Pressure as a control on the density of SiGeSn2O8 (Cmmm)

For SiGeSn2O8 (Cmmm), we search for the pressure that yields a density of 6.446 g/cm³ within 0.010 g/cm³, running PBEsol calculations in the unnamed plane-wave code. Runs are available at 0, 2, 4 and 8 GPa and at no other settings.

At 0 GPa, the first calculation yields 6.238 g/cm³.

The search now has a value that is too low. Because pressure raises the density, it turns to 2 GPa, and this run produces 6.293 g/cm³.

A straight line through the last two runs reaches the target at about 7.6 GPa. The nearest available setting is 8 GPa, and it gives 6.448 g/cm³.

This meets the target of 6.446 g/cm³ within the tolerance, so no further runs are needed.